There are 12 crystals that contain lutetium to choose from, and the one wanted has a density of 8.45 g/cm³, to within 0.10 g/cm³. Its density is found by calculations with r2SCAN in the unnamed code, done for one candidate after another. The mean atomic mass of each candidate is already known and is listed in the table below.

```
candidate	structure	mean atomic mass (u)
LuYB4C4	P4/m	35.52
Lu4SO5	C2	81.19
LuGa3	Cu3Au type	96.03
LuPd3	Cu3Au type	123.56
LuAsO4	I4_1/amd	52.31
Lu2GaInO6	P-6m2	63.05
LuAlO3	cubic perovskite	49.99
LaLuAl2O6	I-42m	46.38
Lu2O3	R3m	79.59
LuNbO4	C2/m	55.31
Lu2Ru3Si5	Ibam	79.36
Lu3MgO	Pm-3m	113.04
```

Among crystals that contain lutetium, a higher mean atomic mass has mostly been found together with a higher density in earlier results, so this helped decide which candidate to try next.

Starting with Lu2O3, the density comes out as 9.32 g/cm³.

The result lies above the target, so Lu2GaInO6 is tried next, as its mean atomic mass is lower (63.05 u). It gives 8.15 g/cm³.

The result lies below the target, so Lu2Ru3Si5 is tried next, as its mean atomic mass is higher (79.36 u). It gives 8.35 g/cm³.

This result is close enough to the target of 8.45 g/cm³, so the search ends with this crystal after three runs.